The task was to find the thickness of a film with (11-20) faces that brought the minimum direct gap of MgZn3SeS3 (R3m) to 2.997 eV, within 0.030 eV. Each run was a PBE calculation done in Quantum ESPRESSO. We restricted ourselves to 3.9, 5.9, 7.9 and 9.9 Å, because no calculations could be carried out at any other setting.

The first run, at 7.9 Å, gave 2.457 eV. We were below the target and did not yet know the direction, so we tested 5.9 Å. The result was 2.555 eV. The value moved toward the target but did not reach it. We went further to 3.9 Å, which gave 2.978 eV. This met the target of 2.997 eV within the tolerance, so we stopped.